**Adjusting the share of Se replaced by S to set the lattice parameter a of AlAgSe2 (I-42d)**

For AlAgSe2 (I-42d), the goal is a lattice parameter a of 5.845 Å within 0.020 Å, and MACE-MPA-0 calculations in MACE are used to find the share of Se replaced by S that achieves it. Only the settings 0, 25, 75 and 100 % were available for the calculations, and any answer must be drawn from them.

The search opens with a run at 100 %, which gives 5.815 Å. With the first run at a limit of the range and its value too low, the search could move in one direction only. It turned next to 25 %, and the result was 6.036 Å. The results at 25 % and 100 % enclose the target, so 75 %, between them, is tried next. It yields 5.892 Å. The target of 5.845 Å falls between the results for 75 % and 100 %, and since no setting lies between these two, the search stops here without success. Of the pair, 100 % comes closest, at 5.815 Å. A linear estimate between the two gives about 90 %.

Taken together, the runs form the sequence shown in the table below, from first to last.

| share replaced (%) | a (Å) |
|---|---|
| 100 | 5.815 |
| 25 | 6.036 |
| 75 | 5.892 |